## Search over pressure for a chosen mean nearest-neighbour distance in ZnCu2SnO4 (P4mm)

The mean nearest-neighbour distance of ZnCu2SnO4 (P4mm) is to be brought to 1.964 Å (tolerance 0.001 Å) by varying the pressure. Each run uses r2SCAN+D3(BJ) in the unnamed code. Runs can be set up at 0, 1.5, 3 and 4.5 GPa. Intermediate settings are not possible.

First run at 0 GPa: 1.976 Å.

Current value: too high. Since pressure usually brings the atoms closer together, the next setting is 3 GPa. Result: 1.968 Å.

A linear estimate gives about 4.5 GPa. Run at 4.5 GPa, nearest possible: 1.964 Å.

That meets the target 1.964 Å within tolerance. Search stopped after three runs.